This section reports on a search for the biaxial strain in the (010) plane at which CdNiPt2 (C2/m) attains a volume per atom of 15.51 Å³, with a tolerance of 0.01 Å³. All runs use PBE in SIESTA 5.4.2. Runs are possible at -0.5, 0, +0.5 and +1 % and at no other settings.

The initial run was made at 0 % and produced 15.36 Å³.

The value obtained so far is too low. Since stretching a crystal usually gives it more volume, the next run was made at +1 %, which gives 15.51 Å³. The search is therefore complete, having required two runs in total.